Tuning the minimum direct gap of AlN (rock salt) through the pressure

At which pressure does the minimum direct gap of AlN (rock salt) reach 5.97 eV, within 0.02 eV? Calculations with PBEsol in FLEUR MaX-R8.1 should answer this. Keep in mind that runs are restricted to 0, 1.5, 3 and 6 GPa.

The first run, at 3 GPa, gives 5.81 eV. That is too low. One run alone does not tell which way to go, so the next is at 6 GPa. It gives 5.97 eV. Close enough to the target of 5.97 eV. The search ends after two runs.